We search 12 bismuth-doped crystals for a substitution energy of 6.27 eV, with a tolerance of 0.20 eV. Candidates are calculated one by one using r2SCAN in VASP. Previous calculations provide the distance to the site's neighbours of each candidate. The table lists them.

```
candidate  crystal structure                      defect  mean distance to neighbours (Å)
InN                 wurtzite  Bi-doped, cell of 36 atoms                             2.32
Si3Sn                  P-4m2  Bi-doped, cell of 32 atoms                             2.67
MgZn3O4                 P3m1  Bi-doped, cell of 32 atoms                             2.23
Si7Ge3Sn2               P3m1  Bi-doped, cell of 36 atoms                             2.66
Cd4Se3S                 P3m1  Bi-doped, cell of 32 atoms                             2.83
AgCSN                   Pnnm  Bi-doped, cell of 32 atoms                             2.23
MgZnO2                  R-3m  Bi-doped, cell of 32 atoms                             2.34
Pb6Te5Se               P-3m1  Bi-doped, cell of 36 atoms                             3.11
Cd5Te4S                  R3m  Bi-doped, cell of 30 atoms                             2.84
TaWN2                   Pmm2  Bi-doped, cell of 24 atoms                             2.46
TaSi4C5                 P3m1  Bi-doped, cell of 40 atoms                             2.40
Ge2SnTe3                  Cm  Bi-doped, cell of 24 atoms                             3.21
```

Within bismuth-doped crystals, earlier results show that the substitution energy is mostly lower when the distance to the site's neighbours is larger. Candidates are chosen with this in mind. The search begins with Bi-doped Ge2SnTe3, which gives 0.82 eV. Since the value is below the target, the next choice is Bi-doped InN, whose distance to the site's neighbours is smaller at 2.32 Å. The result is 2.30 eV. The value is too low. Bi-doped MgZn3O4, with a smaller distance to the site's neighbours of 2.23 Å, comes next and gives 6.36 eV. This crystal is the one that was looked for, and the search ends.